A series of SevenNet-l3i5 calculations in SevenNet 0.13.0 was undertaken to establish the share of O replaced by S at which the lattice parameter a of BaO (NiAs type) lies within 0.030 Å of 3.865 Å. Calculations can be carried out only at the following settings: 0, 25, 50, 87.5 and 100 %.

The initial run was made at 87.5 % and produced 4.378 Å.
This value is too high, and a single run does not show in which direction to proceed. A second run was therefore made at 50 %, giving 4.291 Å.
The direction of the last step was correct, but its size was not sufficient. Proceeding further to 25 % gave 3.976 Å.
The last step went in the right direction but not far enough, so the next run was made further on, at 0 %. It gave 3.855 Å.
The search is therefore complete, having required four runs in total.
An interpolation between the runs indicates that a value of exactly 3.865 Å corresponds to roughly 2.1 %.